Our goal is an ionisation energy of 4.923 eV for Si (P6_3/mmc), within 0.030 eV, and the setting we can change is the thickness of a hydrogen-capped film with (11-20) faces. We find it by running PBE calculations in ABINIT 10.8.3. Before these calculations, the crystal structures had been relaxed with LDA. It helps to know from the start that runs are possible only at 5.7, 7.6, 9.5 and 11.4 Å and at no setting in between.

To start, we run the calculation at 11.4 Å. It gives 4.637 eV. With 7.6 Å, the next run gives 4.921 eV. We chose this setting because the first run, made at one end of the range, gave a value that was too low, which leaves only the settings on one side. We have reached 4.923 eV within the tolerance, and the search ends here.